## Finding the biaxial strain in the (010) plane that gives Cu3Ag9Sn4 (Pm) a set volume per atom

The aim is to find the biaxial strain in the (010) plane that gives Cu3Ag9Sn4 (Pm) a volume per atom of 17.22 Å³, to within 0.03 Å³. We run calculations with r2SCAN in VASP 6.6.1 to find it. Only the following settings are possible for the runs: -4.5, -3, -1.5 and 0 %.

We begin with a run at 0 %. It gives 17.70 Å³. The value so far is too high. We know that stretching a crystal usually gives it more volume. So the next run used -1.5 %. It gave 17.43 Å³. Fitting a straight line to the last two runs, we expect the target at about -2.7 %. We run at -3 %, as close as we can get. The result is 17.21 Å³. This is within the tolerance of the target, so the search ends.